Target: an electron affinity of 4.098 eV for GeSnSeS (Pmc2_1), within 0.004 eV. Setting: thickness of a film with (110) faces. Method: PBEsol in GPAW. For this, the options are 5.8, 8.8, 11.7 and 14.6 Å, with nothing outside that list.

Run one is at 8.8 Å and comes out at 4.001 eV. The result falls short of the target. To see which way to go, a second run at 11.7 Å follows, giving 4.090 eV. The last step went the right way but not far enough, so the next run goes further, to 14.6 Å. It gives 4.099 eV. This is close enough to 4.098 eV, and the search ends.

The table below lists every run described above, in the order in which it was made.

| thickness (Å) | electron affinity (eV) |
|---|---|
| 8.8 | 4.001 |
| 11.7 | 4.090 |
| 14.6 | 4.099 |